### Screening crystals of two elements by band gap

Which of 13 crystals of two elements has a band gap of 6.33 eV, within 0.20 eV? We calculate the band gap with B1WC in VASP, one candidate at a time. Note the two steps: the structures were relaxed with r2SCAN, and the properties were calculated afterwards with a different method.

We already have the mean atomic mass for all candidates, as listed below.

```
candidate           mean atomic mass (u)
MgO (rock salt)                       20
SrO (rock salt)                       52
Al2O3 (R-3c)                          20
SiSe2 (C222_1)                        62
SiO2 (rutile)                         20
MgTe (wurtzite)                       76
Ca3N2 (R-3c)                          30
HfSe2 (P2_1/c)                       112
Si9Ge (I-4)                           33
MgTe (R3m)                            76
MgTe (zinc blende)                    76
CdSe (wurtzite)                       96
MgTe (rock salt)                      76
```

For crystals of two elements, a higher mean atomic mass has mostly gone together with a smaller band gap in earlier results, and this helps us decide which candidate to try.

For MgTe (rock salt), the first candidate, the calculated band gap is 1.25 eV. Since the result is below the target, we look for a lower mean atomic mass. MgO, at 20 u, gives 6.27 eV. The search ends here, as this crystal matches what we were looking for.